We want to find, among 11 crystals of space group R-3m that contain sulfur, one whose volume per atom is 22.7 Å³ to within 0.5 Å³. Each candidate is calculated in turn with r2SCAN+rVV10 in VASP. For each candidate, the mean atomic mass is known in advance, as listed here.

```json
[
  {"candidate": "LiYS2", "mean atomic mass (u)": 40},
  {"candidate": "Bi2Te2S", "mean atomic mass (u)": 141},
  {"candidate": "Bi2Se2S", "mean atomic mass (u)": 122},
  {"candidate": "Pb4P2Te2S5", "mean atomic mass (u)": 100},
  {"candidate": "Sb2S3", "mean atomic mass (u)": 68},
  {"candidate": "LiInS2", "mean atomic mass (u)": 46},
  {"candidate": "Pb4Bi2Te2S5", "mean atomic mass (u)": 128},
  {"candidate": "Pb4As2Te2S5", "mean atomic mass (u)": 107},
  {"candidate": "BS", "mean atomic mass (u)": 21},
  {"candidate": "Mo2PS2", "mean atomic mass (u)": 57},
  {"candidate": "HfS2", "mean atomic mass (u)": 81}
]
```

Since earlier results for crystals of space group R-3m that contain sulfur show that a higher mean atomic mass mostly goes with a larger volume per atom, this trend serves as a guide in the search.

The first candidate is Pb4Bi2Te2S5, and its volume per atom comes out as 28.5 Å³.

The result is too high. Following the rule of thumb, we pick HfS2, which has a lower mean atomic mass of 81 u, and obtain 24.4 Å³.

Following a straight line through the previous two results leads to a mean atomic mass of about 62 u, so the next candidate is Mo2PS2, at 57 u. It gives 16.6 Å³.

A straight line through the last two results puts the target at a mean atomic mass of about 76 u. Of the remaining candidates, Sb2S3 comes nearest with 68 u, and it gives 24.3 Å³.

Here the search comes to an end without success. According to the guiding rule and the values computed so far, the wanted crystal should have a mean atomic mass from 57 u to 68 u, but no untried candidate lies in that range. The nearest result was that of Sb2S3, 24.3 Å³.